The problem is to find which of 11 films with (010) faces that contain oxygen has an ionisation energy of 6.26 eV, within 0.20 eV. The ionisation energy is calculated with PBE in VASP, for one candidate at a time.

Earlier calculations provide the mean nearest-neighbour distance for every candidate. These values are collected below.

| candidate | crystal structure | film | mean nearest-neighbour distance (Å) |
|---|---|---|---|
| Na2PtO2(010) | Immm | 4.6 Å | 2.140 |
| HfSnO4(010) | Cmmm | 10.4 Å | 2.035 |
| LaLuO3(010) | P2_1/m | 5.6 Å | 2.178 |
| Mg3CdO4(010) | C2/m | 7.7 Å | 2.076 |
| Ba2LaNbO6(010) | C2/m | 12.3 Å | 2.179 |
| TiSiO4(010) | Cmmm | 9.6 Å | 1.836 |
| ZrSiN2O(010) | Cc | 5.7 Å | 1.715 |
| Cs3ClO(010) | Pnma | 9.0 Å | 2.816 |
| Al2O3(010) | Pnnm | 19.4 Å | 1.728 |
| NaAlO2(010) | Pna2_1 | 10.6 Å | 1.882 |
| HfGeN2O(010) | Cc | 12.5 Å | 1.827 |

For films with (010) faces that contain oxygen, earlier results indicate that the ionisation energy is mostly lower where the mean nearest-neighbour distance is larger. The choice of candidate is guided accordingly.

We begin with Mg3CdO4(010), for which the calculation gives 4.60 eV. This is too low, so a crystal with a smaller mean nearest-neighbour distance is taken next: HfGeN2O(010), with a mean nearest-neighbour distance of 1.827 Å. It gives 4.55 eV. The result for HfGeN2O(010) has moved away from the target, contrary to the rule of thumb. Evidently the mean nearest-neighbour distance is not all that determines the outcome. The search continues. Since the value is too low, the next candidate should have a smaller mean nearest-neighbour distance. We choose ZrSiN2O(010) (1.715 Å), which gives 6.20 eV. This meets the requirement, and the search is complete after three runs.